Screening crystals that contain sodium for a target Young's modulus

The target is a Young's modulus of 103.19 GPa, within 0.90 GPa, among 8 crystals that contain sodium. The Young's modulus is obtained for one candidate at a time from PET-MAD-S 1.6+D3(BJ) calculations in UPET 0.3.1. The table below gives, for each candidate, the formation energy from earlier calculations.

| candidate | formation energy (eV/atom) |
|---|---|
| NaGaTeS (R3m) | -0.871 |
| NaLi2F3 (Immm) | -3.117 |
| Na8SeS3 (Pm-3m) | -1.341 |
| Na4SeS (Pmmn) | -1.324 |
| NaIn2AgS4 (C2/m) | -0.874 |
| NaAgCl2 (P4/mmm) | -1.422 |
| NaAgSe (P4/nmm) | -0.666 |
| Na3Li3I2Cl4 (P2/m) | -1.940 |

For crystals that contain sodium, earlier results indicate that the Young's modulus is mostly lower where the formation energy is higher. The choice of the next candidate follows this. The first crystal calculated is Na8SeS3, with the result 46.44 GPa. Since the value is too low, a candidate with a lower formation energy follows, namely Na3Li3I2Cl4 with -1.940 eV/atom. The calculation gives 40.16 GPa. The value obtained for Na3Li3I2Cl4 departs from the target rather than approaching it. This shows that the formation energy is not the only relevant factor, and further candidates are considered. As the value falls short of the target, the next candidate is chosen with a lower formation energy. This is NaLi2F3 (-3.117 eV/atom), which yields 102.89 GPa. Having reached the target after three runs, the search ends with this crystal.